## Searching films with (100) faces for a chosen work function

Here the target is a work function of 3.6 eV, within 0.1 eV. There are 10 films with (100) faces to choose from. We work through them one at a time with PBE in VASP. From earlier calculations we have the mean nearest-neighbour distance of all candidates. The table lists them.

```
candidate       crystal structure                    film  mean nearest-neighbour distance (Å)
WP2(100)                     C2/m                  11.2 Å                                 2.42
Pt2Si(100)                 I4/mmm                  11.9 Å                                 2.46
TiMo(100)                    Cmmm                   7.9 Å                                 2.60
Co2NiB3(100)                    –  8 Å, Ni at the surface                                 1.93
OsB2(100)                    Pmmn                   4.3 Å                                 1.88
CoSbS(100)                 Pmn2_1                   9.1 Å                                 2.26
BaMnCoAs2(100)              I-4m2                   6.0 Å                                 2.55
NbNi3(100)                   Pmmn                   4.3 Å                                 2.45
TiTaSi2(100)                    –  7 Å, Ti at the surface                                 2.59
NiRuSi4(100)                 C2/m                  12.5 Å                                 2.34
```

Earlier results for films with (100) faces show a pattern. Those with a larger mean nearest-neighbour distance mostly have a smaller work function. This guides our choice.

Pt2Si(100) comes first. Its work function is 5.2 eV. Too high. The next candidate should have a larger mean nearest-neighbour distance. We take TiMo(100) (2.60 Å), which gives 3.6 eV. This is the crystal we were looking for.